Strain along [001] under uniaxial stress required for a given band gap of AlGa2N3 (Immm)

At what strain along [001] under uniaxial stress does AlGa2N3 (Immm) have a band gap of 2.50 eV, within 0.01 eV? Calculations with HSE06@PBE in GPAW answer this. All structures were first relaxed with r2SCAN. Calculations are available only at the following settings: -1, -0.5, 0, +0.5 and +1 %.

At 0 %, the starting point, the result is 2.52 eV. Since one run cannot show the direction, a second is made at +1 % after this high value. It returns 2.47 eV. On a straight line through the previous two results the target falls at about +0.40 %. Running at +0.5 %, the nearest setting, gives 2.50 eV. With that, the result lies within the tolerance, and the search stops after three runs.